Among 12 crystals of space group C2/m, one with a band gap of 1.20 eV is sought, within 0.10 eV. The candidates are calculated one by one with HSE06@PBE in GPAW. The input structures had been relaxed with r2SCAN+D3(BJ).

The mean atomic masses of all candidates are known in advance. They are shown below.

```
candidate    mean atomic mass (u)
ZrHf3Se8                   104.87
Zn3Bi2S2Cl8                 64.12
TeI                        127.25
AlSe                        52.98
SnH4N2F2                    20.97
TeBr                       103.75
GeSnSe2S2                   68.90
GeSn2Se6                    87.10
TeCl                        81.53
BiBr                       144.44
InTe                       121.21
Bi2S3                      102.83
```

The choice of candidate relies on earlier results for crystals of space group C2/m. In those results, the band gap is mostly smaller where the mean atomic mass is higher.

1. First, Bi2S3 is calculated. It gives 1.36 eV.
2. The value is too high. The next crystal, ZrHf3Se8, has a higher mean atomic mass of 104.87 u. The result is 1.21 eV.

This crystal is the one that was searched for.